For GaN (wurtzite), a minimum direct gap of 2.97 eV is wanted, within 0.03 eV. The biaxial strain in the (0001) plane that gives it is found from HSE06@PBE calculations in GPAW 26.7.0. Before these calculations, the structures had been relaxed with PBEsol. No settings other than 0, +1, +2 and +3 % can be used for the runs.

First, 0 % is tried. It gives 3.19 eV.

Too high a value was returned by the first run. That run had been made at an extreme setting. For this reason the remaining candidates all lie on one side, and +2 % is taken next. The result is 2.91 eV.

Between 0 % and +2 %, the target is crossed. Next, +1 % is chosen. The result is 3.07 eV.

Between +1 % and +2 %, no further settings are available. The target of 2.97 eV falls between their results, but neither is within the tolerance. The closer value, 2.91 eV, is given by +2 %. By a straight line between the two results, the target would be reached at about +1.6 %.